This search looks for the biaxial strain in the (0001) plane that gives MgMoN2 (P6_3/mmc) a density of 6.27 g/cm³. The tolerance is 0.02 g/cm³. Each run uses PBEsol in VASP. The search is limited to -1.5, 0, +1.5 and +3 %. Runs cannot be made at any other setting.

First run: at 0 %, the value is 6.44 g/cm³. So far the result is too high. Since stretching a crystal usually lowers its density, the search moves to +1.5 %. That run gives 6.28 g/cm³. That is close enough to 6.27 g/cm³. No further runs are needed.